We want the biaxial strain in the (0001) plane at which AuPd (R-3m) has a mean nearest-neighbour distance of 2.8082 Å, to within 0.0010 Å. The runs use PET-MAD-S 1.6 in UPET. The available settings are 0, +0.8, +1.6 and +2.4 %. There are no runs at any other setting.

Starting point: 0 %, which gives 2.8233 Å.

We started at one end of the settings and landed too high. So the search continues on the only side left, with +0.8 %, giving 2.8154 Å.

Draw a straight line through the last two points: it hits the target near +1.53 %. We take +1.6 %, the closest setting, and get 2.8080 Å.

This lies within the tolerance of the target, and the search is done.

The table lists every run described above, in the order in which they were made.

| strain (%) | mean nearest-neighbour distance (Å) |
|---|---|
| 0 | 2.8233 |
| 0.8 | 2.8154 |
| 1.6 | 2.8080 |